For In8Sb3As2P3 (Pm) I look for the share of In replaced by Al at which the band gap comes to 0.785 eV, within 0.050 eV, using r2SCAN calculations in VASP 6.6.1. Keep in mind that the only settings I am able to compute are 0, 62.5, 87.5 and 100 %.

At 100 % I obtain 0.966 eV. My first run used a setting at one end of the range, and the value came out too high. That leaves settings on one side only, so I try 87.5 % next, which gives 0.806 eV. This is near enough to 0.785 eV, and the search is finished.